Among 11 crystals that contain manganese, we seek one whose mean nearest-neighbour distance equals 2.454 Å within 0.020 Å, evaluating the candidates one after another with SevenNet-0 in SevenNet 0.13.0. The following table collects the mean atomic mass, which is known in advance for all candidates.

<table>
<tr><th>candidate</th><th>structure</th><th>mean atomic mass (u)</th></tr>
<tr><td>TiMnP2</td><td>P-3m1</td><td>41.2</td></tr>
<tr><td>Sc2MnBiO6</td><td>R3</td><td>45.0</td></tr>
<tr><td>TiMnCo2</td><td>Heusler</td><td>55.2</td></tr>
<tr><td>TaMnAlRu</td><td>F-43m</td><td>91.0</td></tr>
<tr><td>MnSnO3</td><td>R-3</td><td>44.3</td></tr>
<tr><td>MnNiSb</td><td>I-4m2</td><td>78.5</td></tr>
<tr><td>Mn3Fe2Ni5</td><td>P4/mmm</td><td>57.0</td></tr>
<tr><td>MgMn5Se3S3</td><td>P3m1</td><td>52.7</td></tr>
<tr><td>Mn2Ni9Pt</td><td>Cmmm</td><td>69.4</td></tr>
<tr><td>TiMnCo4Si2</td><td>P4/nmm</td><td>49.3</td></tr>
<tr><td>CaMnIrP2</td><td>I-4m2</td><td>69.8</td></tr>
</table>

Earlier results for crystals that contain manganese show that those with a higher mean atomic mass mostly have a larger mean nearest-neighbour distance, and this guided the choice of candidates.

The search starts with TiMnCo2, for which the mean nearest-neighbour distance is 2.535 Å. This is too high, so a crystal with a lower mean atomic mass comes next: TiMnCo4Si2, whose mean atomic mass is 49.3 u. It gives 2.441 Å. This is the crystal that was sought, and the search ends here.